# Setting the lattice parameter a of Si5SnC6 (P3m1) through the pressure

For Si5SnC6 (P3m1), find the pressure that gives a lattice parameter a of 3.143 Å, within 0.001 Å. Method PBEsol, program unnamed. Choice of setting is restricted to 0, 1.5, 3, 4.5 and 6 GPa.

Start at 1.5 GPa, giving 3.150 Å. Pressure usually shortens the lattice parameters. With the value too high, this points to 4.5 GPa, which gives 3.135 Å. A straight line through the last two runs reaches the target near 2.9 GPa. The nearest available setting is 3 GPa, which gives 3.143 Å. That meets the target of 3.143 Å within tolerance after three runs. Search complete.